The question is which of 8 crystals that contain aluminium has a formation energy of -0.329 eV/atom, within 0.020 eV/atom. I calculate the formation energy with PBE in VASP 6.6.1, one candidate at a time. I start from the mean atomic mass, which is available for all candidates:

<table>
<tr><th>candidate</th><th>mean atomic mass (u)</th></tr>
<tr><td>AlGaIn2As4 (Cm)</td><td>78</td></tr>
<tr><td>AlGaIn2Sb4 (P-42m)</td><td>102</td></tr>
<tr><td>AlGaIn3P5 (Pm)</td><td>60</td></tr>
<tr><td>Al4Ga4SiGe3O20 (P1)</td><td>30</td></tr>
<tr><td>Zn3AlGa4 (Imm2)</td><td>63</td></tr>
<tr><td>AlInCu2 (P2/m)</td><td>67</td></tr>
<tr><td>Al8As3P5 (Pm)</td><td>37</td></tr>
<tr><td>Al2Ga3P5 (R3m)</td><td>42</td></tr>
</table>

I picked the candidate using earlier results for crystals that contain aluminium, where the formation energy is mostly higher when the mean atomic mass is higher.

First run: Al8As3P5, giving -0.567 eV/atom. Since the result is below the target, I picked a crystal with a higher mean atomic mass: Al2Ga3P5, at 42 u. It gives -0.504 eV/atom. A straight line through the last two points gives a target mean atomic mass of roughly 56 u. Among those left, AlGaIn3P5 is closest at 60 u, and its result is -0.325 eV/atom. This is the crystal I was looking for, so the search ends here.